Among 9 crystals that contain tantalum, the one with a band gap of 5.257 eV, within 0.100 eV, is sought. The band gap is calculated for one candidate at a time with PBE0 in VASP 6.6.1. Prior to these calculations, all structures had been relaxed with PBE. The mean atomic mass of each candidate is already known and is listed in the following table.

| candidate | structure | mean atomic mass (u) |
|---|---|---|
| TaFeSb | half-Heusler | 119.5 |
| TaPb2AsS6 | C2/m | 86.3 |
| TaAgO3 | R-3c | 67.4 |
| ScTaPb2O6 | Fm-3m | 73.6 |
| Na3TaH6O7 | R3 | 21.6 |
| Ba2TaAlO6 | P4/mmm | 57.9 |
| TaAlPb2O6 | P4/mmm | 71.8 |
| TaCu3Te4 | P-43m | 110.2 |
| K2TaNbO6 | R3m | 44.8 |

Among crystals that contain tantalum, earlier results indicate that the band gap is mostly smaller where the mean atomic mass is higher. This trend was used in selecting candidates. The calculation for TaCu3Te4, chosen as the first candidate, gives 2.544 eV. This result is too low, so a crystal with a lower mean atomic mass is taken next: Ba2TaAlO6, with a mean atomic mass of 57.9 u. It gives 2.948 eV. A crystal with a lower mean atomic mass is required because the result lies below the target. Na3TaH6O7, with a mean atomic mass of 21.6 u, is calculated next and gives 6.648 eV. From a linear estimate, a mean atomic mass of about 35.2 u is expected to give the target. The calculation is therefore performed for K2TaNbO6 (44.8 u), the closest remaining candidate, giving 4.322 eV. No further candidate was identified. On the basis of the calculated values and the rule applied throughout the search, a mean atomic mass between 21.6 u and 44.8 u would be required, and no untried crystal lies in this range. The closest value obtained was 4.322 eV, for K2TaNbO6.